At what biaxial strain in the (001) plane does the mean nearest-neighbour distance of Li9BiSb2 (Immm) reach 2.853 Å within 0.002 Å? Runs with r2SCAN in the unnamed code settle this. Calculations are available only at -1.5, -0.75, 0, +0.75 and +1.5 %, so the answer must be chosen from these settings.

The first run, at 0 %, gives 2.841 Å. Because stretching a crystal usually moves its atoms apart, a value that is too low calls for a move to +1.5 %. That setting gives 2.853 Å. The target of 2.853 Å is thereby reached within the tolerance, after two runs in total.